**A beginner's guide to choosing among crystals that contain aluminium by effective hole mass**

Using r2SCAN+D3(BJ)-ATM in the unnamed plane-wave code, we calculate the effective hole mass of one candidate at a time, looking among 14 crystals that contain aluminium for one that gives 0.71 mₑ within 0.08 mₑ.

Before we start, it helps to look at the band gap of each candidate, which is known from earlier calculations.

```
candidate         structure  band gap (eV)
Zn3Al3SbAs2Se3           Cm          1.545
Sc3Al3In5BN12          P31m          1.390
Sc3Al3Ga3In2BN12         P3          2.116
Al2SbAs                P3m1          1.032
Al2GaIn2P5              R3m          1.542
AlInO3                  R3c          3.166
YAlGaInO6                R3          3.494
ScAlIn2N4                C2          2.217
YAlGaN3                  Cc          2.731
AlCl3                  C2/m          5.860
Al2GaIn2As5             R3m          0.680
Al5GaIn2As8           I-4m2          1.430
AlGa2As2P              P3m1          1.524
AlGaAu2O4              R-3m          0.553
```

Earlier results tell us something helpful about crystals that contain aluminium: those with a larger band gap mostly have a larger effective hole mass. We let this guide the search.

First up is YAlGaN3, for which we obtain 1.23 mₑ. We are above the target, so we go to Sc3Al3Ga3In2BN12, whose band gap of 2.116 eV is smaller. This gives 0.79 mₑ. We are now close enough to the target of 0.71 mₑ, and this crystal is the one we wanted.